### Screening arsenic-doped crystals for a target substitution energy

We search 12 arsenic-doped crystals for a substitution energy of 1.578 eV, allowing a deviation of 0.100 eV. The calculations, one candidate at a time, use PET-OMat-S+D3(BJ) in UPET. Earlier calculations already give the change in volume per atom for each candidate, as listed in the following table.

\begin{tabular}{lrrr}
\hline
candidate & crystal structure & defect & change in volume (\%) \\
\hline
Al2GaIn3N6 & Cm & As-doped, cell of 48 atoms & 3.0 \\
MgCd2S3 & P3m1 & As-doped, cell of 24 atoms & 1.7 \\
GaSe & R3m & As-doped, cell of 28 atoms & -0.6 \\
InP & zinc blende & As-doped, cell of 32 atoms & 0.7 \\
WMo3Se5S3 & P3m1 & As-doped, cell of 36 atoms & -0.1 \\
ZrHfSeS3 & P3m1 & As-doped, cell of 24 atoms & 0.1 \\
InSe & R3m & As-doped, cell of 28 atoms & -0.2 \\
Ga4SnSb2Se & I-42m & As-doped, cell of 40 atoms & -1.1 \\
Mg2Zn2HgSe5 & I-4m2 & As-doped, cell of 50 atoms & 0.2 \\
InSbTe2Se & R3m & As-doped, cell of 35 atoms & -1.6 \\
BiSb3Te3Se3 & R3m & As-doped, cell of 30 atoms & -1.2 \\
BiSbSe2I2 & Pmn2\_1 & As-doped, cell of 24 atoms & -0.5 \\
\hline
\end{tabular}

Since earlier results for arsenic-doped crystals show that those with a larger change in volume per atom mostly have a higher substitution energy, we let the change in volume per atom guide our choice.

We begin the search with As-doped Mg2Zn2HgSe5, obtaining a substitution energy of 2.572 eV. Because the value is above the target, we look for a smaller change in volume per atom and take As-doped GaSe (−0.6 %). Its result is 1.252 eV. A straight line through the last two results puts the target at a change in volume per atom of about −0.4 %. Nearest remaining: As-doped BiSbSe2I2 (−0.5 %), which gives 1.122 eV. Against our expectation, the result for As-doped BiSbSe2I2 moved away from the target, a reminder that the change in volume per atom is only a rough guide. The search continues. Because the value is below the target, we look for a larger change in volume per atom and take As-doped ZrHfSeS3 (0.1 %). Its result is 2.831 eV. From the last two results, a linear estimate gives a change in volume per atom of roughly −0.3 %. Among the candidates left, As-doped InSe is nearest with −0.2 %. The result is 1.306 eV. A straight line through the last two results puts the target at a change in volume per atom of about −0.1 %. Of the candidates left, As-doped WMo3Se5S3 is closest, at −0.1 %. It gives 1.563 eV. This crystal is therefore the one we were looking for, and the search ends here.